A value of the biaxial strain in the (0001) plane is sought for which AlGa2In2P5 (R3m) has a mean nearest-neighbour distance of 2.4226 Å, within 0.0010 Å. The mean nearest-neighbour distance is calculated with PET-OMat-S using UPET. Calculations are available only at the settings -3.6, -2.4, -1.2 and 0 %.

Starting at -2.4 %, the calculation yields 2.4148 Å. A value that is too low has been obtained up to this point. Given that stretching a crystal usually moves its atoms apart, the next run is made at 0 %. The result is 2.4291 Å. A linear estimate from the last two results places the target near -1.1 %. The closest setting available is -1.2 %, which yields 2.4219 Å. The result agrees with the target, 2.4226 Å, to within the tolerance. The search is therefore stopped.